Target: a band gap of 1.554 eV, within 0.090 eV. Candidates: 10 crystals that contain gallium. Each is calculated in turn with PBEsol in VASP.

Known values of the volume per atom from earlier calculations are listed for all candidates.

| candidate | structure | volume per atom (Å³) |
|---|---|---|
| Ga5In3N8 | Pm | 12.79 |
| Sc4GaInN6 | C2/m | 11.17 |
| GaIn4Sb2P3 | R3m | 27.84 |
| La2GaNi2As | Imm2 | 20.36 |
| Al5Ga2InSb2As6 | Pm | 24.95 |
| Ga2O3 | P-3m1 | 10.73 |
| Al2Ga | P-3m1 | 16.62 |
| GaTlSb2 | P4/mmm | 25.78 |
| YGaO3 | R3c | 11.23 |
| Ga6SbAsP4 | Cm | 21.72 |

Guide for the search: earlier results for crystals that contain gallium. In these, the band gap is mostly smaller where the volume per atom is larger.

La2GaNi2As is calculated first. It gives 0.000 eV. Too low. The next pick is YGaO3, whose volume per atom is smaller, at 11.23 Å³. It gives 3.787 eV. Linear estimate: volume per atom of about 16.61 Å³. Nearest remaining candidate: Al2Ga, at 16.62 Å³. Result: 0.000 eV. A straight line through the last two results puts the target at a volume per atom of about 14.41 Å³. Among those left, Ga5In3N8 comes nearest, at 12.79 Å³. It gives 0.761 eV. Outcome: no crystal found. Range expected for the volume per atom: 11.23 Å³ to 12.79 Å³. This range follows from the results so far and the search rule. No untried candidate lies within it. Closest result: 0.761 eV, obtained for Ga5In3N8. Runs made in total: four runs.